**Searching crystals of space group Amm2 that contain oxygen for a wanted band gap**

The target was a band gap of 3.4 eV, within 0.1 eV. The candidates were 12 crystals of space group Amm2 that contain oxygen. I calculated one at a time, with LDA+U in SIESTA. The table lists the volume per atom of every candidate. These values come from earlier calculations.

```
candidate  volume per atom (Å³)
Li8TiSnO8                  9.97
Li8ZrSnO8                 10.26
Li8GeSnO8                  9.82
Ba2TiSnO6                 13.15
HfTiSn2O6                 12.97
Li8SnPbO8                 10.45
Li8SiSnO8                  9.49
CrW2MoO12                 13.12
TiSnPb2O6                 12.90
Ca2TiSnO6                 12.24
Mg2CrMoO8                 12.11
HfTiGe2O6                 12.61
```

Among crystals of space group Amm2 that contain oxygen, a larger volume per atom mostly goes with a smaller band gap. That guides the choice here. The first run was for Li8ZrSnO8. It gave a band gap of 3.2 eV. That falls short. A crystal with a smaller volume per atom should help, so I ran Li8TiSnO8, whose volume per atom is 9.97 Å³. It gave 3.4 eV. This one fits, so I stopped here.